# Target bulk modulus search in crystals of four elements

Among 10 crystals of four elements, we look for a bulk modulus of 78.5 GPa, to within 3.0 GPa, running MACE-MPA-0+D3(BJ) in MACE for one candidate after another. Each candidate's mean nearest-neighbour distance, known from earlier calculations, is shown in the table.

```
candidate,structure,mean nearest-neighbour distance (Å)
W3MoTe3Se5,Pm,2.5787
Ga6Sb3As2P,Cm,2.4767
GaIn3AsP3,Pm,2.4819
ZrHf2TiS8,C2/m,2.4926
Sc3SbTe4Se2,Pm,2.8051
ScGa2InO6,Cm,1.9501
Al4TeSe2S,P31m,2.4269
Na2BiSbO6,R3,2.0892
Al2InSbAs2,Imm2,2.5159
HfCd2GeO6,R3,1.9948
```

Among crystals of four elements, earlier results show that a larger mean nearest-neighbour distance mostly goes with a lower bulk modulus, and the choice follows this.

With Sc3SbTe4Se2 as the starting point, the result is 26.5 GPa. With the value too low, Ga6Sb3As2P is tried next for its smaller mean nearest-neighbour distance of 2.4767 Å. Result: 64.6 GPa. Linear estimate: a mean nearest-neighbour distance near 2.3569 Å. The closest remaining candidate is Al4TeSe2S at 2.4269 Å, which yields 30.5 GPa. Contrary to the rule of thumb, Al4TeSe2S takes the result away from the target, showing that mean nearest-neighbour distance is not the whole story. Searching continues. With the value too low, Na2BiSbO6 is tried next for its smaller mean nearest-neighbour distance of 2.0892 Å. Result: 77.2 GPa. That matches the target of 78.5 GPa, so this is the crystal the search was looking for. Total: four runs.